Calculations with PBEsol in VASP are used, one candidate at a time, to find which of 14 crystals that contain copper reaches a volume per atom of 9.14 Å³, allowing 0.60 Å³. Already known for all of them, the mean atomic mass is shown in the following table.

| candidate | mean atomic mass (u) |
|---|---|
| CuS (wurtzite) | 48 |
| NiCu (I4_1/amd) | 61 |
| CaCuSnO4 (I4mm) | 41 |
| LuCuPI (P3m1) | 99 |
| Cs2CuF6 (Fm-3m) | 49 |
| CuAgO (Cmme) | 62 |
| In2CuSn3 (P6_3/mmc) | 108 |
| LuZnCuAs2 (P3m1) | 91 |
| KNbCuN2 (P-4m2) | 45 |
| Mg14CoCuO16 (P4/mmm) | 22 |
| Cu5IrWMo (Amm2) | 99 |
| Fe5CoCuPt (P4/mmm) | 75 |
| Al6Co2NiCuAg2 (Pmm2) | 51 |
| CaCu2GeTe4 (Ama2) | 94 |

Earlier results for crystals that contain copper show that those with a higher mean atomic mass mostly have a larger volume per atom, and this guides the choice of candidates.

The first candidate is LuCuPI, with a calculated volume per atom of 25.02 Å³. Since the result lies above the target, the next candidate should have a lower mean atomic mass. The crystal Mg14CoCuO16, with 22 u, gives 9.30 Å³. The result lies within the allowed deviation from the target, and this crystal ends the search.